### On the share of Y replaced by Bi required for a prescribed density of YCuO2 (R-3m)

The target is a density of 5.910 g/cm³ for YCuO2 (R-3m), within 0.100 g/cm³. The corresponding share of Y replaced by Bi is located by a sequence of PBEsol calculations in GPAW. Calculations can be carried out only at 0, 33.3, 66.7 and 100 %.

Starting at 0 %, the calculation returns 5.091 g/cm³. The search began at an extreme of the available settings. The value obtained there was too low, which leaves only settings on one side. Of these, 66.7 % is taken next and gives 6.728 g/cm³. A linear estimate from the last two runs gives about 33 %. Since 33.3 % is the nearest available setting, it is used next, yielding 5.960 g/cm³. The target, 5.910 g/cm³, is thus reached within the tolerance after three runs.